**Screening crystals of space group Imm2 that contain phosphorus for a target isotopically pure lattice thermal conductivity at 300 K**

The question is which of 11 crystals of space group Imm2 that contain phosphorus has an isotopically pure lattice thermal conductivity at 300 K of 23.2 W/(m K), within 1.0 W/(m K). The isotopically pure lattice thermal conductivity at 300 K is calculated with r2SCAN in the unnamed plane-wave code, one candidate at a time. Here are the candidates with their mean atomic mass, which is known beforehand.

| candidate | mean atomic mass (u) |
|---|---|
| AuSi2P3 | 58 |
| AlGaInP3 | 51 |
| Ga2In3P5 | 64 |
| Ga3Sb2P | 81 |
| AlGa2AsP2 | 51 |
| Al3Sb2P | 59 |
| Al5AsP4 | 33 |
| In5As4P | 90 |
| In5AsP4 | 77 |
| GaIn4Bi2P3 | 104 |
| GaIn4As2P3 | 77 |

Earlier results for crystals of space group Imm2 that contain phosphorus show that those with a higher mean atomic mass mostly have a lower isotopically pure lattice thermal conductivity at 300 K. That is a useful guide when choosing the next candidate. For Ga2In3P5, the first one tried, the isotopically pure lattice thermal conductivity at 300 K is 39.0 W/(m K). That is too high, so the next candidate should have a higher mean atomic mass: Ga3Sb2P, with 81 u. It gives 22.8 W/(m K). So this crystal is the one, found after two runs.